The goal is a strain normal to the plane of -0.582 % for VW2MoSi8 (P2/m), within 0.060 %. We change the biaxial strain in the (010) plane and calculate the strain normal to the plane with PBE, using GPAW. You can run the calculation at -2, -1, +1 and +2 %, but at no other setting.

The search starts at -1 %, with a result of 0.317 %. So far the result is too high. We use a known fact here: a crystal that is stretched in a plane usually gets thinner across it. This points to +1 %, which gives -0.310 %. We draw a straight line through the last two results. It meets the target at about +1.9 %. We run at +2 %, the closest setting we have, and get -0.614 %. This lies within the tolerance. The search took three runs.